The minimum direct gap of crystals of space group R3m and the search for a target value

This search looked for a crystal among 12 crystals of space group R3m with a minimum direct gap of 1.7 eV, within 0.1 eV. The minimum direct gap was computed one candidate at a time, with TPSS in VASP. For the geometry, structures that had previously been relaxed with PBEsol were used. The mean atomic mass of each candidate was already known and is listed in the following table.

```
candidate,mean atomic mass (u)
Cd4Te3Se,113.9
Cd5Te4Se,115.1
ScBiO3,60.4
GeSe,75.8
CdHgS2,94.3
Zn4Te3Se,90.4
InBSbP,69.6
Ge4SnTe4Se,99.9
MgZn2In2O6,43.7
Si6Ge,34.4
MgZnO2,30.4
BaTiO3,46.6
```

Among crystals of space group R3m, a higher mean atomic mass had mostly come with a smaller minimum direct gap in earlier results, so this trend was followed when picking candidates.

For the first candidate, Cd5Te4Se, the minimum direct gap was 0.6 eV. Because the result was too low, the search turned to a lower mean atomic mass. GeSe, with a mean atomic mass of 75.8 u, gave 0.3 eV. For GeSe, the result went the wrong way, against the rule of thumb. The mean atomic mass was therefore not the whole story, and the search continued. Since the result was below the target, I moved to a lower mean atomic mass and took Si6Ge (34.4 u). This gave 1.5 eV. This was too low, so a crystal with a lower mean atomic mass was chosen next: MgZnO2, whose mean atomic mass was 30.4 u. It gave 1.7 eV. The result was within the tolerance, so this crystal was the one looked for.